The search covers 12 crystals that contain vanadium, looking for an elastic constant C11 of 282 GPa give or take 10 GPa. Each candidate is calculated in turn, with MACE-MPA-0 in MACE. From earlier calculations, the candidates have the following values of formation energy.

```
candidate   structure  formation energy (eV/atom)
TiVMoN3          P3m1                      -0.993
Nb2VCN2         P-3m1                      -0.827
VCoCu            I4mm                      -0.009
VCo3           I4/mmm                      -0.126
VPt3       Cu3Au type                      -0.442
VWC2            P-3m1                      -0.167
Hf2V3N5          R-3m                      -1.335
Zr2V3Ni          R-3m                      -0.104
NbV4N5           R-3m                      -1.016
Ta2VWC2          P3m1                      -0.457
Nb4VSi         P4/mcc                      -0.172
VWAs2           P-3m1                      -0.164
```

For crystals that contain vanadium, earlier results link a higher formation energy with a lower elastic constant C11 in most cases. That trend steers the choice of candidate.

Ta2VWC2 is calculated first and gives 489 GPa. Too high. The next candidate should have a higher formation energy, so VCoCu (-0.009 eV/atom) is tried. It gives 186 GPa. Joining the last two points with a straight line gives a formation energy near -0.151 eV/atom. VWAs2, with -0.164 eV/atom, is nearest among the rest and gives 285 GPa. This is the crystal that was looked for, so the search ends here.